The question is which of 12 crystals of space group Amm2 reaches a maximum atomic spin moment of 1.84 μB, within 0.10 μB. Each candidate is calculated in turn, with PBE+U in VASP 6.6.1.

The volume per atom of every candidate is known from earlier calculations:

<table>
<tr><th>candidate</th><th>volume per atom (Å³)</th></tr>
<tr><td>LiV6O15F</td><td>12.4</td></tr>
<tr><td>NaV6O15F</td><td>11.5</td></tr>
<tr><td>Rb4VCoO6</td><td>17.7</td></tr>
<tr><td>Sr3LaMn2O8</td><td>13.7</td></tr>
<tr><td>Cs3Cd2CoF9</td><td>18.0</td></tr>
<tr><td>KV6O15F</td><td>11.8</td></tr>
<tr><td>Rb4CoCu3F12</td><td>14.4</td></tr>
<tr><td>Ni6OF11</td><td>11.5</td></tr>
<tr><td>Na3TlNi4F12</td><td>12.6</td></tr>
<tr><td>Eu4Si3GeSn2</td><td>26.0</td></tr>
<tr><td>Ba3LaCr2O8</td><td>14.8</td></tr>
<tr><td>BaV6O16</td><td>11.9</td></tr>
</table>

Among crystals of space group Amm2, a larger volume per atom mostly goes with a larger maximum atomic spin moment, according to earlier results. We use this to choose the next candidate.

1. Sr3LaMn2O8 is calculated first. The maximum atomic spin moment is 3.59 μB.
2. The last result is too high, so the search moves to a smaller volume per atom. Ni6OF11 (11.5 Å³) gives 1.86 μB.

It matches 1.84 μB within the tolerance. The search ends with this crystal.